GaInTe2 (I222): finding the pressure for a given lattice parameter c

The task is to find the pressure at which GaInTe2 (I222) has a lattice parameter c of 8.216 Å, within 0.010 Å. The runs use r2SCAN in the unnamed plane-wave code. The calculations can be done at 0, 0.5, 1 and 2 GPa and at no other setting.

At 0 GPa, the first run gives 8.483 Å. Because pressure usually shortens the lattice parameters and the current value is too high, the next setting to try is 0.5 GPa. This yields 8.411 Å.

By a linear estimate the target lies near 1.85 GPa. The nearest setting available is 2 GPa. Result: 8.221 Å. That meets the tolerance, and the search stops after three runs.